# Tuning the mean nearest-neighbour distance of HfTiSi4 (F222) by biaxial strain in the (001) plane

Calculations with PBEsol in VASP 6.6.1 were used to determine at which biaxial strain in the (001) plane the mean nearest-neighbour distance of HfTiSi4 (F222) came to 2.5757 Å, within 0.0004 Å. The calculations were restricted to the settings -2.4, -1.2, 0, +1.2 and +2.4 %, and no other values were accessible.

A first run was made at +1.2 % and gave 2.5800 Å. The result up to this point had been too high. As stretching a crystal usually moves its atoms apart, −1.2 % lay on the side that should correct this, and it gave 2.5759 Å. Since this fell within the tolerance, the search stopped after two runs.